# ZrSiO4 (I4_1/amd): adjusting biaxial strain in the (110) plane to obtain a required density

The aim is to find the biaxial strain in the (110) plane at which ZrSiO4 (I4_1/amd) attains a density of 4.383 g/cm³ (tolerance 0.007 g/cm³). Calculations with SevenNet-l3i5 in SevenNet 0.13.0 are used to answer this. The runs were restricted to 0, +1.5, +3 and +4.5 %, and no other settings can be evaluated.

The first run, at 0 %, gives 4.480 g/cm³. At this stage the result is too high. It is known that stretching a crystal usually lowers its density. The search therefore moves to +1.5 %, where the value is 4.430 g/cm³. The straight line through the previous two results meets the target at about +2.9 %. Taking the nearest available setting, +3 %, the value obtained is 4.382 g/cm³. At +3 %, the result of 4.382 g/cm³ lies within the tolerance, and the search ends after three runs.

The table below lists all runs described above, in the order in which they were carried out.

| strain (%) | density (g/cm³) |
|---|---|
| 0 | 4.480 |
| 1.5 | 4.430 |
| 3 | 4.382 |